Take 16 crystals that contain tantalum. We're looking for a mean nearest-neighbour distance of 2.8920 Å, to within 0.0300 Å. We compute one candidate at a time, with PBE in the unnamed plane-wave code.

The table lists the mean atomic mass for each candidate. We have those numbers already.

```
candidate   structure  mean atomic mass (u)
ZrTa2CN2           Pm                 82.19
HfTa2Nb3N6         Cm                 75.26
TaAgS3            R3c                 77.00
LiTaS2       P6_3/mmc                 63.00
TaFeO4          I-4m2                 50.13
Ta3NbO8        P4/mmm                 63.65
TiTaAl4Co6       Pmm2                 57.53
Ba3Ti2TaO9     P4/mmm                 55.51
TaNb4N5          C2/m                 62.26
LiTa2Mo       Heusler                116.20
Hf3Ta9In10       C2/m                150.56
TaNb3Sb4           Cm                118.34
KLaTa2O6       P4/mmm                 63.59
TaNb3P4            Pm                 72.95
Na3TaSe4        I-43m                 70.73
TaN         rock salt                 97.48
```

We look at earlier results for crystals that contain tantalum. Those with a higher mean atomic mass mostly show a larger mean nearest-neighbour distance. So we choose with that in mind. For TaAgS3, the mean nearest-neighbour distance is 2.3644 Å. That's our starting point. Below target. Next is TaNb3Sb4, whose mean atomic mass is higher, at 118.34 u. We get 2.8043 Å. Too low. So next we want a higher mean atomic mass. That's Hf3Ta9In10, at 150.56 u. It gives 2.8887 Å. Good. This is the crystal we wanted.